We seek the pressure at which Al3InN4 (Pm-3m) has a minimum direct gap of 4.53 eV (tolerance 0.02 eV). The minimum direct gap is calculated with r2SCAN, using GPAW. The geometries used here come from relaxations with LDA. Restrict the search to 0, 3, 6 and 9 GPa, since these are the only settings at which runs can be carried out.

We start at 6 GPa and obtain 4.41 eV.

The result is too low. To find the direction a second run is needed: at 3 GPa it gives 4.31 eV.

Linearly, the target would lie at about 9.6 GPa. The closest setting available is 9 GPa. It gives 4.52 eV.

This falls within the tolerance, which ends the search.

The following table sets out each run in turn, in the order in which the calculations were made.

```
pressure (GPa)  minimum direct gap (eV)
6                                  4.41
3                                  4.31
9                                  4.52
```